### Crystals that contain titanium: selection by mean nearest-neighbour distance

This search covers 15 crystals that contain titanium. The target is a mean nearest-neighbour distance of 2.78 Å, within 0.03 Å, calculated with PBEsol in VASP 6.6.1 for one candidate at a time.

Each candidate's mean atomic mass is known beforehand and given in the table.

```
candidate          structure  mean atomic mass (u)
MgTiO3      cubic perovskite                  24.0
Ti3NbO8                 Pmm2                  30.4
HfTiNb2Si4                Pm                  65.6
TiAgRu2               P4/mmm                  89.5
SrEuTi2O6              I-42m                  43.1
KLaZrTiO6               P2/m                  41.3
TiFe2PbO6                 R3                  46.3
Ti2Nb2CN3             I4/mmm                  41.9
HfTiPb2O6              Fm-3m                  73.7
PbTiO3                  P4mm                  60.6
TiSb               NiAs type                  84.8
Sc2TiNbAg4              Pmm2                  82.8
TiGaN2                P4/mmm                  36.4
ZrTi2VN4                P2/m                  36.7
TiV4Mo                 F-43m                  57.9
```

Within crystals that contain titanium, earlier data show that crystals with a higher mean atomic mass mostly also have a larger mean nearest-neighbour distance. This is used to direct the search.

The first candidate is PbTiO3, whose mean nearest-neighbour distance comes out as 2.00 Å. The result falls short of the target, so the search turns to a higher mean atomic mass. With TiSb, whose mean atomic mass is 84.8 u, the value is 2.78 Å. This lies within the tolerance of the target, and the crystal is the one looked for. The search ends after two runs.